This search determines the biaxial strain in the (001) plane that brings the volume per atom of Sb4Se3S3 (P2_1/m) to 25.83 Å³ (tolerance 0.03 Å³). Each run is an r2SCAN+D3(BJ) calculation in VASP. Runs are available only at -1, -0.5, 0, +0.5 and +1 %.

The search starts at 0 %, where the value is 26.08 Å³.

The result so far is too high. Since stretching a crystal usually gives it more volume, the next run uses -0.5 %, which gives 25.94 Å³.

A straight line through the last two runs reaches the target at about -0.89 %. The nearest available setting, -1 %, gives 25.81 Å³.

The result matches the target of 25.83 Å³ within the tolerance, so the search stops after three runs.